In search of the right share of N replaced by P: the mean nearest-neighbour distance of AlN (zinc blende)

At which share of N replaced by P does the mean nearest-neighbour distance of AlN (zinc blende) reach 2.395 Å, within 0.020 Å? Calculations with PBE in CP2K 2026.2 are used to answer this question. Within this study, a crystal can be computed at 0, 25, 50, 75 and 100 % only.

The search begins at 50 %, where the result is 2.076 Å. Because the value is below the target and its trend is not yet known, the next run is placed at 75 %. It gives 2.142 Å. Direction correct, distance too short: the next run goes on to 100 % and gives 2.385 Å. The value is acceptably close to 2.395 Å, and no further runs are required.